## Finding the thickness of a film with (10-10) faces at which GaAs (wurtzite) attains a target band gap

The question here is at which thickness of a film with (10-10) faces the band gap of GaAs (wurtzite) reaches 1.71 eV, within 0.04 eV. I answered it with GLLB-SC calculations in GPAW. All structures had first been relaxed using PBEsol. I could run the calculations only at the following settings: 3.5, 6.9, 10.4 and 13.9 Å.

I began at 3.5 Å, which gave 2.78 eV.

At the extreme setting used first, the result came out too high. This left settings on one side only, and the following run, at 10.4 Å, gave 1.73 eV. Since this value lies within the tolerance, no further runs were needed, and the search took two runs in total.